To find the share of Ga replaced by Al at which the volume per atom of Ga5InN6 (R3) comes to 11.294 Å³, give or take 0.030 Å³, I did a series of PBEsol runs in VASP. I have 0, 40, 60, 80 and 100 % to choose from when setting up runs, and nothing in between.

The first run, at 40 %, gives 11.666 Å³. The value is above the target. To see which direction lowers it, I ran 60 % next and got 11.516 Å³. Still short of the target in the same direction. At 80 % the result is 11.347 Å³. I kept going the same way, to 100 %, and got 11.198 Å³. Result of the search: no setting fits. 11.294 Å³ falls between the results for the neighbouring settings 80 % and 100 %, outside the tolerance of both. Closest is 80 % (11.347 Å³). A straight line through the two results crosses the target at about 87 %.